## Search over strain along [1-100] under uniaxial stress for a target band gap in GaInP2 (P3m1)

The question for this part of the work was at what strain along [1-100] under uniaxial stress the band gap of GaInP2 (P3m1) comes to 1.22 eV, within 0.01 eV. We answered it with GLLB-SC calculations in GPAW 26.7.0. Structural relaxation had already been carried out with PBE before these values were calculated. The set of settings we were able to run comprises -3, -2, -1 and 0 % and nothing else.

Our starting point was 0 %, where the calculation gave 1.28 eV. Since the first result was too high and had come from a setting at the edge of the range, every remaining candidate lay on a single side of it. The search moved to -2 %, and this run gave 1.21 eV. The result matches the target of 1.22 eV within the tolerance, and with two runs made the search was finished.